**Screening crystals of four elements for a target band gap**

Which of 12 crystals of four elements reaches a band gap of 1.846 eV, within 0.200 eV? To answer this, the band gap is computed with mBJ in VASP for one candidate at a time. The structures used here were relaxed beforehand with PBE, a separate method from the one used for the properties. Already known for every candidate, the mean atomic mass is given in the following table.

\begin{tabular}{lrr}
\hline
candidate & structure & mean atomic mass (u) \\
\hline
GaInCu2Se4 & I-4 & 78.4 \\
ZnPbTeSe & P3m1 & 119.8 \\
KLiTa2O6 & R3 & 50.4 \\
AlGaInSb3 & Cm & 96.1 \\
ZrTiSn2O6 & Pmm2 & 47.3 \\
HfTiSi8C10 & Cm & 28.6 \\
SrHfAl2O6 & Imm2 & 41.6 \\
BaSrZr2O6 & Pmn2\_1 & 50.3 \\
Mg2Zn3Te4Se & R3m & 83.4 \\
RbMnCuS2 & I-4m2 & 53.6 \\
Cs4GaB3Se12 & P1 & 79.1 \\
LiCrSeS & R3m & 42.5 \\
\hline
\end{tabular}

In earlier results for crystals of four elements, crystals whose mean atomic mass is higher mostly have a band gap that is smaller, which serves as a guide for the selection.

Starting the search, BaSrZr2O6 is calculated first and gives 4.417 eV.

With the last result too high, AlGaInSb3 is chosen next for its higher mean atomic mass of 96.1 u. Its calculation gives 0.427 eV.

Following a straight line through the previous two results, the target should lie at a mean atomic mass near 79.8 u. Of the crystals not yet calculated, Cs4GaB3Se12 (79.1 u) is closest, giving 2.357 eV.

A straight line through the last two results puts the target at a mean atomic mass of about 83.6 u. Of the remaining candidates, Mg2Zn3Te4Se comes closest with 83.4 u, and it gives 1.771 eV.

With this value the crystal meets the requirement, and no further candidates need to be calculated.